Runs with PBE in Quantum ESPRESSO 7.5 are used to find a crystal with an effective hole mass of 0.7 mₑ, within 0.1 mₑ. There are 10 crystals of space group Pm-3m to choose from, and they are calculated one at a time.

Previous calculations provide the band gap of all candidates. The table below lists them.

| candidate | band gap (eV) |
|---|---|
| Sr4Se3S | 2.306 |
| NaLi3I4 | 3.969 |
| Ca3BiN | 0.404 |
| Ba3MgS4 | 0.657 |
| Sr4SeO3 | 2.585 |
| Li4Br3Cl | 5.187 |
| Na4H3Cl | 3.349 |
| Cd3PbF8 | 2.734 |
| Rb4Br3Cl | 4.319 |
| Ba3SrO4 | 2.194 |

Within crystals of space group Pm-3m, the effective hole mass is mostly larger where the band gap is larger. This rule from earlier results directs the search.

Rb4Br3Cl is calculated first. It gives 1.6 mₑ. The target is lower than this. A smaller band gap is needed. Sr4Se3S, with 2.306 eV, yields 0.5 mₑ. A linear estimate gives about 2.672 eV for the band gap. Among the remaining crystals, Cd3PbF8 at 2.734 eV is nearest. It gives 2.4 mₑ. This result is too high. A crystal with a smaller band gap is therefore next. This is Sr4SeO3, with a band gap of 2.585 eV. It gives 0.8 mₑ. The target of 0.7 mₑ is reached within the tolerance. This crystal is the answer, found after four runs.